Among 15 crystals of four elements, I looked for one with a band gap of 0.965 eV, within 0.100 eV. I calculated the band gap with vdW-DF-cx in SIESTA, one candidate at a time. All structures come from an earlier relaxation with PBEsol, and I used them as they were. The mean atomic mass of each candidate was already known. I list it below.

```
candidate    structure  mean atomic mass (u)
Ba2ScNbO6       P4/mmm                 50.85
ZrHf3C2N2           Pm                 84.84
CaZrPd4Bi2        R-3m                121.87
RbKAs2F12          P-1                 31.40
Rb2TlWF6         Fm-3m                 67.31
ScNbPb2O6       P4/mmm                 64.83
Sr2ZrHfO6       P4/mmm                 54.09
Al2Ga2SbAs3         Pm                 67.49
Sr2ZrNbO6       P4/mmm                 45.54
HfSiGeC           P3m1                 72.80
CaAsCN             R3m                 35.25
LaYSc2O6         I-42m                 41.37
AlGaIn2N4           Cm                 47.80
Ti2SnPb3O9      P4/mmm                 65.34
Ti2TaWN4          P3m1                 64.57
```

For crystals of four elements, the earlier data suggest a pattern: the mean atomic mass and the band gap mostly move in opposite directions. So when I needed a smaller band gap, I looked at candidates with a higher mean atomic mass.

The search began with Ti2TaWN4, which gave a band gap of 0.000 eV. Since the result was too low, the next candidate needed a lower mean atomic mass. I chose AlGaIn2N4, with 47.80 u, and got 0.965 eV. The value is close enough to 0.965 eV, so this crystal is the one I wanted, found after two runs.